**ScCuSi (P-62m): solving for the share of Cu replaced by Au at a wanted lattice parameter a**

For ScCuSi (P-62m), I searched for the share of Cu replaced by Au that gives a lattice parameter a of 6.321 Å within 0.020 Å, using PBEsol in VASP. Only 0, 33.3, 66.7 and 100 % can be run, and nothing in between.

I began at 100 % and got 6.682 Å. Result of the first run is too high, and it was taken at the outermost setting. The search therefore continues on the only side left, with 33.3 %, giving 6.457 Å. Continuing in the same direction to 0 % gives 6.334 Å. That is within the tolerance of the target, so the search stops here after three runs.